A search for a given maximum zone-centre phonon frequency without LO shift among crystals that contain bismuth

We search 10 crystals that contain bismuth for a maximum zone-centre phonon frequency without LO shift of 110.5 cm⁻¹, within 20.0 cm⁻¹, using LDA calculations in CP2K, one candidate after another.

Before starting, look at the volume per atom of the candidates, which earlier calculations provide:

```
candidate	structure	volume per atom (Å³)
TiCo2Bi	Heusler	13.94
InBiSe3	C2/m	25.76
BiO2	C2/c	13.92
CuBiO2	Pma2	16.03
CuBiTe2	R3m	31.20
Ca3Ag3Bi2P	P-6	22.53
Bi3Sb	Pm	33.07
GeBi2Te2Se2	R-3m	27.20
Bi2Te2S	R3m	29.83
In5TlBi6	P-4m2	28.90
```

For crystals that contain bismuth, the volume per atom and the maximum zone-centre phonon frequency without LO shift mostly move in opposite directions in earlier results, with a larger volume per atom going with a lower maximum zone-centre phonon frequency without LO shift. The choice below follows this.

As a first candidate, GeBi2Te2Se2 gives 167.2 cm⁻¹. Too high. A larger volume per atom is needed, so Bi2Te2S (29.83 Å³) is next, giving 199.2 cm⁻¹. Moving to Bi2Te2S took the value away from the target. Since volume per atom does not tell the whole story, the search continues. With the value above the target, Bi3Sb is chosen for its larger volume per atom of 33.07 Å³. It yields 125.8 cm⁻¹. That is within the tolerance, so this crystal is the answer, found after three runs.